For Al2SeS (single layer), I searched for the biaxial strain in its plane that gives a film height of 4.742 Å within 0.006 Å, using calculations with MACE-MPA-0 in MACE. Runs were possible only at -1.5, -0.75, 0, +0.75 and +1.5 %, so I had to choose from these values.

At 0 %, where I began, the value came out as 4.773 Å. The value was above the target, but with only one run I did not know in which direction to change the setting. I therefore tried +0.75 % next and got 4.744 Å. Since this lies within the tolerance, I took it as the final result and stopped.